Goal: a formation energy of -1.8218 eV/atom, within 0.0800 eV/atom, among 16 crystals that contain carbon. Method: PBEsol in SIESTA 5.4.2, applied to one candidate after another.

The volume per atom of every candidate is known from earlier calculations. Here they are.

| candidate | structure | volume per atom (Å³) |
|---|---|---|
| NbV3W2C3 | R3 | 11.782 |
| SiGe3C2 | P6_3/mmc | 13.038 |
| ScCd3C | Pm-3m | 18.948 |
| ScAg3C | Pm-3m | 15.956 |
| Hf2Nb3C5 | R-3m | 11.513 |
| SiC | zinc blende | 10.486 |
| SnGeSiC | Pmn2_1 | 17.132 |
| Ti3CN2 | I4/mmm | 9.560 |
| Ta2C | CdI2 type | 13.583 |
| Ca6SiCO2 | Fm-3m | 19.216 |
| Si3GeC2 | Imm2 | 13.130 |
| TaC | rock salt | 10.951 |
| Zr2Mo2C3N | R-3m | 11.328 |
| Si5SnC6 | P31m | 11.265 |
| Si3SnC4 | P-43m | 11.741 |
| Ta2Nb3CN4 | Cm | 10.801 |

The trend holds within crystals that contain carbon. Earlier results link a larger volume per atom to a higher formation energy in most cases. So the volume per atom guides the choice.

We calculate Zr2Mo2C3N first. Its formation energy is -0.6115 eV/atom. The last result is too high. So the next candidate has a smaller volume per atom: SiC, at 10.486 Å³. It gives -0.2596 eV/atom. This goes against the rule of thumb: SiC lies further from the target. The volume per atom alone does not decide the outcome. We go on. We are above the target. We pick a crystal with a smaller volume per atom. That is Ti3CN2, with 9.560 Å³, and it gives -1.8072 eV/atom. This crystal is the one sought. The search took three runs.